The aim is to identify the biaxial strain in the (110) plane for which the volume per atom of MnSe (I-4m2) equals 21.32 Å³ to within 0.02 Å³. This is addressed by calculations with VASP at the LDA level. Runs are possible at -2, -1, 0, +1 and +2 % only, and no other settings were considered.

The initial run is performed at +2 % and gives 21.65 Å³. The last value was found to be too high. This points to the side of 0 %, because stretching a crystal usually gives it more volume, and a value of 21.48 Å³ was obtained with that setting. A linear estimate from the last two runs places the target at about -1.9 %. The calculation is therefore performed at -2 %, the closest available setting, and yields 21.25 Å³. The last two runs define a straight line that meets the target near -1.4 %. The closest setting that can be used is -1 %, which gives 21.37 Å³. No setting was found within the tolerance. The target, 21.32 Å³, falls between the values for the neighbouring settings -2 % and -1 %, of which -1 % comes closest with 21.37 Å³. A straight line between them gives the target at approximately -1.4 %.